**Target mean nearest-neighbour distance of TiB (Pnma): search over the shear strain between [001] and [010]**

The mean nearest-neighbour distance of TiB (Pnma) is to be brought to 2.047 Å, within 0.002 Å, by choosing the shear strain between [001] and [010]. Calculations use SevenNet-0 in SevenNet. Only the settings 0, +2.25, +4.5 and +6.75 % are available for calculation.

Starting at 0 %, the result is 2.081 Å. A value that is too high at the end of the range leaves only one direction open. This was the case for the first run. The next run used +2.25 %. The calculation gave 2.064 Å. The last two runs, joined by a straight line, point to about +4.5 %. The closest available setting, +4.5 %, gives 2.048 Å. The deviation from 2.047 Å is within the tolerance. In total, the search took three runs.

The runs described above are summarized below in the order in which they were performed.

| strain (%) | mean nearest-neighbour distance (Å) |
|---|---|
| 0 | 2.081 |
| 2.25 | 2.064 |
| 4.5 | 2.048 |